Target density for Pb2TeS (Pmm2): a search over biaxial strain in the (100) plane

Question: what biaxial strain in the (100) plane gives Pb2TeS (Pmm2) a density of 7.518 g/cm³, within 0.030 g/cm³? The runs below use PBEsol as implemented in ABINIT 10.8.3. Available settings: -3, -1.5, 0, +1.5 and +3 %. Calculations at other settings are not possible.

My first run is at 0 %. It gives 7.808 g/cm³. My current result is too high, and stretching a crystal usually lowers its density. I therefore chose +1.5 % and obtained 7.655 g/cm³. The linear estimate from the last two runs is about +2.8 %. I run the closest setting, +3 %, and get 7.503 g/cm³. That is within the tolerance, so the search ends here.